Which of 8 crystals of the CsCl type has a density of states near the Fermi level of 0.89 states/eV per atom, within 0.03 states/eV per atom? To answer this, candidates are calculated one after another using PBE+SOC in FLEUR. Each structure had already been relaxed with PBEsol, and these calculations were performed on the resulting geometries. The candidates, with their previously known mean atomic masses, are these:

| candidate | mean atomic mass (u) |
|---|---|
| ZrRu | 96.15 |
| TiRu | 74.47 |
| HfRu | 139.78 |
| ScAg | 76.41 |
| ZnAu | 131.18 |
| VRu | 76.01 |
| ScRu | 73.01 |
| GaRu | 85.40 |

Among crystals of the CsCl type, a higher mean atomic mass has mostly gone with a lower density of states near the Fermi level in earlier results. This trend is used to choose which candidate to try.

1. The first candidate is ZrRu, whose density of states near the Fermi level comes out at 0.30 states/eV per atom.
2. With the value below the target, a candidate with a lower mean atomic mass is needed, and ScRu (73.01 u) gives 0.91 states/eV per atom.

This is the crystal that was sought, and the search ends here.